At which biaxial strain in the (0001) plane does the volume per atom of Mg2TiGeO6 (R3) reach 10.58 Å³? We allow a tolerance of 0.01 Å³ and find the answer with MACE-MPA-0 calculations in MACE. Only the following settings are open to us for calculations: 0, +0.5, +1 and +1.5 %. Any answer must come from one of these.

To start, we run the calculation at 0 %. It gives 10.36 Å³.

The value so far is too low. We know that stretching a crystal usually gives it more volume, so the next setting should lie on the side this points to. We try +0.5 %, which gives 10.43 Å³.

If we draw a straight line through the last two results, it meets the target at roughly +1.57 %. We take the closest available setting, +1.5 %, and get 10.58 Å³.

This is within the tolerance, so we stop. In total the search needed three runs.